We look for the share of I replaced by H that brings the shear modulus of NaI (rock salt) to 12.30 GPa (tolerance 0.60 GPa), calculating with PBEsol in Quantum ESPRESSO. Keep in mind that runs are restricted to 0, 25, 75 and 100 %.

At 0 %, the result is 9.13 GPa. Too low on the first run, at the edge of the range. Only one direction is left to search. With 75 %, the result is 12.30 GPa. This meets the target, and we stop.